### Search over biaxial strain in the (111) plane for a target minimum direct gap in BeSe (zinc blende)

Using VASP with TASK, we locate the biaxial strain in the (111) plane at which BeSe (zinc blende) reaches a minimum direct gap of 5.7 eV to within 0.1 eV. We relax all crystal structures with HSE06 before these calculations. The available settings are limited to -3, -2, -1 and 0 %.

The search begins at 0 %, which gives 6.4 eV. Because the first run already sits at the end of the available range and its result is too high, the search continues on the one remaining side with -1 %, which yields 6.2 eV. The last two runs define a straight line that meets the target at about -3.5 %. We therefore calculate at -3 %, the nearest option, which gives 5.7 eV. This satisfies the tolerance, and the search concludes.

All runs from the procedure above appear in the following table in the order we carried them out.

```
strain (%)  minimum direct gap (eV)
0                               6.4
-1                              6.2
-3                              5.7
```